## Finding a wanted change in volume per atom among point defects in crystals that contain tantalum

The aim is to find which of 15 point defects in crystals that contain tantalum has a change in volume per atom of 2.273 %, within 0.100 %. The change in volume per atom is calculated with PBE+D3(BJ) in the unnamed code, one candidate at a time.

For each candidate, the distance to the site's neighbours has already been calculated. These values are given in the table that follows.

```
candidate   crystal structure                      defect  mean distance to neighbours (Å)
TaS2                 P6_3/mmc                    6.25% Cl                            2.568
TaWSeS3                  P3m1                      25% Nb                            2.512
TaSnSe4                 P-3m1                    6.25% As                            2.587
TaWSe2S2                 P3m1  As-doped, cell of 24 atoms                            2.559
TaW3Se4S4                P3m1  Al-doped, cell of 36 atoms                            2.560
TaNbW2S8                   Cm  Sc-doped, cell of 24 atoms                            2.517
TaMoSe2S2               P-6m2   P-doped, cell of 24 atoms                            2.462
TaMo3Se2S6                 Pm   N-doped, cell of 24 atoms                            2.001
TaSe2                P6_3/mmc   V-doped, cell of 24 atoms                            2.540
TaNbTe2S2               P-6m2                    12.5% Br                            2.646
Ta2NiS5                  Cmcm                      25% La                            2.975
HfTaSeS3                 P3m1   Y-doped, cell of 24 atoms                            2.628
TaWSe3S                  P3m1  Cl-doped, cell of 24 atoms                            2.566
TaMoSe4                 P-6m2  Br-doped, cell of 24 atoms                            2.674
HfTaTeSe3                  Pm                       25% Y                            2.762
```

Earlier results for point defects in crystals that contain tantalum indicate that the distance to the site's neighbours and the change in volume per atom mostly rise together. Candidates with a larger distance to the site's neighbours are therefore expected to have a larger change in volume per atom.

1. The first candidate is TaNbTe2S2 with 12.5% Br, whose change in volume per atom comes out as 0.367 %.
2. The value falls short of the target. The next choice is Ta2NiS5 with 25% La, which has a larger distance to the site's neighbours of 2.975 Å, and the calculation gives 5.335 %.
3. Drawing a straight line through the two most recent results points to a distance to the site's neighbours near 2.772 Å. Among the crystals left, HfTaTeSe3 with 25% Y, at 2.762 Å, is nearest, and its result is 2.255 %.

This crystal meets the target of 2.273 % within the tolerance, and the search ends after three runs.